Using PET-MAD-S 1.6 in UPET, the bulk modulus is calculated for one candidate after another, in order to find which of 16 crystals of three elements reaches 246 GPa within 8 GPa. Earlier calculations give the following values of volume per atom for the candidates.

```
candidate  structure  volume per atom (Å³)
MgNb6In         Pm-3                18.757
KLaCd4         F-43m                26.555
V4SiC3      P6_3/mmc                10.104
Zr6CN3            R3                14.711
InBi3N4        Pm-3m                15.669
Sn4SeS7          R3m                24.006
HfTiSe4         Imma                23.978
CaLaCd4        F-43m                25.255
Ta2VC3          Immm                10.428
ZrSiC2        Pmc2_1                13.050
InBSb2         P-4m2                25.552
W2MoN3         P-62c                10.092
Ga5Sb3P2         R3m                25.339
YIn2N3          Cmcm                15.536
Ti3VSi8         Amm2                13.735
Cd3Br4F2      I4/mmm                30.060
```

Among crystals of three elements, the bulk modulus has in earlier results mostly fallen as the volume per atom rises, and the search is guided accordingly. The first candidate is ZrSiC2, whose bulk modulus comes out as 163 GPa. To raise the result, the search moves to a smaller volume per atom: W2MoN3, with 10.092 Å³, gives 326 GPa. A straight line through the last two results puts the target at a volume per atom of about 11.544 Å³. Of the crystals left, Ta2VC3 comes nearest, with 10.428 Å³. It gives 250 GPa. The target is reached with Ta2VC3, whose result is 250 GPa. This required three runs.